We want the biaxial strain in its plane at which ZrBrN (single layer) has a minimum direct gap of 2.138 eV, to within 0.020 eV. The runs below use RPBE in VASP. For this question, the choice is limited to -2, -1, 0, +1 and +2 %, since those are the only settings at which runs are possible.

Starting at 0 %, we obtain 2.018 eV. This falls short of the target, but the direction of change is not yet known. A run at +2 % gives 1.911 eV.

The last two runs suggest, by a straight line, a setting of about −2.2 %. At −2 %, the closest available, the result is 2.169 eV. With the target bracketed by −2 % and 0 %, we choose −1 % in between. This gives 2.088 eV. The search ends without a match. Settings −2 % and −1 % are adjacent and bracket the target of 2.138 eV, yet both miss the tolerance. Of the two, −2 % comes closest with 2.169 eV. Interpolating linearly between them puts the target at roughly −1.6 %.